Calculations with PBEsol in VASP determine at which biaxial strain in the (001) plane the minimum direct gap of Si3N4 (I-43d) reaches 4.06 eV within 0.01 eV. Computations were restricted to 0, +0.5, +1 and +1.5 %.

The first run, at +1.5 %, gives 4.03 eV. The first run used an extreme setting and gave a value below the target, so only settings on one side remain. The next is +0.5 %, which gives 4.10 eV. A straight line through the last two runs reaches the target at about +1.07 %. The nearest available setting, +1 %, gives 4.06 eV. The target of 4.06 eV is thus met within tolerance, after three runs.

Below, each run is listed in the order in which it was carried out.

| strain (%) | minimum direct gap (eV) |
|---|---|
| 1.5 | 4.03 |
| 0.5 | 4.10 |
| 1 | 4.06 |